### Selecting among crystals of space group Cmcm by band gap

Among 13 crystals of space group Cmcm, one is sought whose band gap is 2.1 eV, within 0.1 eV. Each candidate is calculated in turn, using HSE06@PBE in GPAW. All structures had first been relaxed with PBEsol.

The candidates and their known values of mean atomic mass are shown below.

| candidate | mean atomic mass (u) |
|---|---|
| Y3TaO7 | 50.9 |
| Sn2IF3 | 70.2 |
| NaH2IO2 | 30.7 |
| MgTeO4 | 36.0 |
| Rb2AgSb | 100.1 |
| NaPF4 | 21.7 |
| KAg2I3 | 105.9 |
| RbAg2I3 | 113.7 |
| CsAg2I3 | 121.6 |
| AgCl | 71.7 |
| Ag2S | 82.6 |
| Ag2Se | 98.2 |
| NaClO4 | 20.4 |

Earlier results for crystals of space group Cmcm show that those with a higher mean atomic mass mostly have a smaller band gap. This guides the choice.

1. NaPF4 is the first candidate. Its band gap is 5.2 eV.
2. Since this is too high, Ag2S is chosen next. Its mean atomic mass, 82.6 u, is higher. It gives 2.1 eV.

This is the crystal that was looked for. The search ends here.